Among 11 crystals of space group P312 that contain oxygen, I am looking for one with an elastic constant C11 of 224 GPa, within 2 GPa. I calculate the elastic constant C11 one candidate at a time with MACE-MPA-0 in MACE 0.3.16. I start from earlier calculations, which give the mean nearest-neighbour distance for every candidate:

| candidate | mean nearest-neighbour distance (Å) |
|---|---|
| LuTiTeO6 | 2.03 |
| Hf6CO | 2.24 |
| LuTiSO6 | 1.82 |
| InAg5SbO6 | 2.15 |
| SrNbAsO6 | 1.96 |
| CaBiAsO6 | 1.97 |
| CaZrMoO6 | 2.03 |
| CaHfMoO6 | 2.02 |
| LuTiSeO6 | 1.98 |
| CaNbAsO6 | 1.95 |
| SrPtTeO6 | 2.05 |

Earlier results for crystals of space group P312 that contain oxygen indicate that the elastic constant C11 tends to be lower when the mean nearest-neighbour distance is larger, so I chose candidates with this in mind. The first calculation, for LuTiSO6, gives 271 GPa. The value is above the target. I therefore chose LuTiSeO6, with its larger mean nearest-neighbour distance of 1.98 Å, and got 227 GPa. Above target, so the next candidate is CaHfMoO6, with a larger mean nearest-neighbour distance of 2.02 Å. It gives 225 GPa. That result, 225 GPa for CaHfMoO6, is close enough to 224 GPa, and the search ends here after three runs.